## Selecting from crystals of three elements by mean nearest-neighbour distance

The search covers 17 crystals of three elements, with a mean nearest-neighbour distance of 2.51 Å, within 0.04 Å, as the aim. One candidate at a time is calculated with PBE+D3(BJ) in Quantum ESPRESSO. The table gives the known mean atomic mass of each candidate.

| candidate | structure | mean atomic mass (u) |
|---|---|---|
| Bi3Te2S | P-3m1 | 152.37 |
| CdHgBr4 | C2/m | 105.44 |
| CdGeP2 | R3m | 61.75 |
| ZnGeN2 | R3m | 41.51 |
| Cd2AsCl | R3m | 83.80 |
| AlB7P8 | Imm2 | 21.90 |
| AlCuTe2 | Amm2 | 86.43 |
| KSe3Cl | R3m | 62.29 |
| B2PN | Cm | 16.65 |
| InBiSe3 | C2/m | 112.14 |
| Al4SbAs3 | R3m | 56.81 |
| SnPbI6 | R3 | 135.91 |
| BiSbTe3 | P2/m | 142.71 |
| GaSbTe3 | R3m | 114.86 |
| Au2ICl | P4mm | 139.07 |
| Ga6PN5 | P-6m2 | 43.28 |
| Al2TeSe2 | R-3m | 67.90 |

In crystals of three elements, as earlier results show, the mean nearest-neighbour distance mostly rises with the mean atomic mass, being larger where the mean atomic mass is higher, and the choice follows this. The search starts with KSe3Cl, which gives 2.63 Å. Too high. Moving to a lower mean atomic mass, the next candidate is Al4SbAs3 (56.81 u), which gives 2.48 Å. With this value inside the tolerance, the search is complete after two runs.